Share of As replaced by Sb needed for a chosen lattice parameter a in AlGa3In2As6 (Cm)

Which share of As replaced by Sb brings the lattice parameter a of AlGa3In2As6 (Cm) to 22.0426 Å? We accept results within 0.0400 Å. Each run is done with VASP at the r2SCAN level. Runs can be done at 0, 33.3, 50, 83.3 and 100 % and nowhere else. Any answer has to come from one of these settings.

Run 1 is at 83.3 % and gives 22.7178 Å.

The result lies above the target. A second run at 33.3 % should show the direction. It gives 21.9141 Å.

The runs at 33.3 % and 83.3 % lie on either side of the target. A run at 50 %, between them, gives 22.1355 Å.

33.3 % and 50 % are neighbours among the available settings. Their results bracket the target of 22.0426 Å. Neither result is close enough. The better of the two is 50 %, which gives 22.1355 Å. On a straight line between them, the target would sit at about 43 %.

All runs from this page are collected here. They appear in the order they were made.

\begin{tabular}{lr}
\hline
share replaced (\%) & a (Å) \\
\hline
83.3 & 22.7178 \\
33.3 & 21.9141 \\
50 & 22.1355 \\
\hline
\end{tabular}